# Finding the thickness of a film with (11-20) faces that gives NbW2CN2 (P-6m2) a chosen surface energy

The aim is to find the thickness of a film with (11-20) faces that gives NbW2CN2 (P-6m2) a surface energy of 3.41 J/m², to within 0.01 J/m². Runs with LDA in Quantum ESPRESSO 7.5 settle the question. Runs are available only at the following settings: 4.3, 5.8, 7.2 and 8.7 Å.

A first run at 4.3 Å yields 3.62 J/m². Since the first value, taken at one end of the available settings, was too high, the remaining candidates all lie on a single side. Next comes 5.8 Å, and it gives 3.47 J/m². Going the same way a bit further, the run at 7.2 Å gives 3.46 J/m². That moved in the right direction, though not far enough. The next run, at 8.7 Å, gives 3.41 J/m². That is within the tolerance, so the search ends here.